For Li6BiP (P-6m2), the biaxial strain in the (0001) plane is sought at which the density equals 3.157 g/cm³ within a tolerance of 0.009 g/cm³. The calculations are done with PBE in GPAW. A run may be performed at each of the settings -1.5, -0.75, 0, +0.75 and +1.5 %, but at no other setting.

At +0.75 %, the first calculation yields 3.197 g/cm³. It is known that stretching a crystal usually lowers its density. As the value so far is too high, the next setting lies on the side this indicates, and the run at +1.5 % gives 3.151 g/cm³.

The target is thus met within the tolerance, and the search concludes after two runs. If interpolated between the runs, the setting for exactly 3.157 g/cm³ is about +1.402 %.